## Identification of a crystal with a specified ionisation energy among films that contain oxygen

The following question is considered: which of 10 films that contain oxygen has an ionisation energy of 7.676 eV, within 0.080 eV? The ionisation energy is obtained with LDA in the unnamed plane-wave code, one candidate after another. For each candidate, the band gap has already been calculated. The values are given below.

```
candidate       crystal structure    film  band gap (eV)
LuTaO4(010)                    Pc  10.1 Å          3.681
CaMoO4(001)                I4_1/a  11.1 Å          3.294
MgSiO3(11-20)                 R-3   7.1 Å          3.567
NaNbO3(11-20)                 R3c   5.4 Å          3.386
CdO(10-10)               wurtzite  12.4 Å          0.190
ZrSi3O8(010)                 Cmmm   9.4 Å          2.226
Sr2HfSnO6(100)               I4/m   5.6 Å          3.005
SiGeN2O(100)                 P2_1  14.3 Å          3.127
GaCuO2(10-10)            P6_3/mmc   7.6 Å          0.783
ZrTi3O8(010)                 Cmmm   9.8 Å          1.545
```

Earlier results for films that contain oxygen show that those with a larger band gap mostly have a higher ionisation energy. This is used to guide the choice of candidates.

For the first candidate, NaNbO3(11-20), the calculation gives 5.927 eV.

A crystal with a larger band gap is needed because the last value is too low. The choice falls on LuTaO4(010) (band gap 3.681 eV), which gives 7.624 eV.

The target is met by LuTaO4(010), for which 7.624 eV is obtained. In all, two runs were required.